Runs with PBE+D3(BJ) in GPAW determine at which pressure the change in volume per atom of MoS2 (R3m) comes to -2.645 %, within 0.100 %. The available settings are limited to 0.5, 1, 1.5 and 2 GPa.

We start at 1 GPa and obtain -1.881 %. This is too high, and one run does not show which way to go. A second run at 0.5 GPa gives -0.991 %. A straight line through the last two runs reaches the target at about 1.43 GPa. The nearest available setting, 1.5 GPa, gives -2.690 %. This lies within the tolerance, and the search is complete.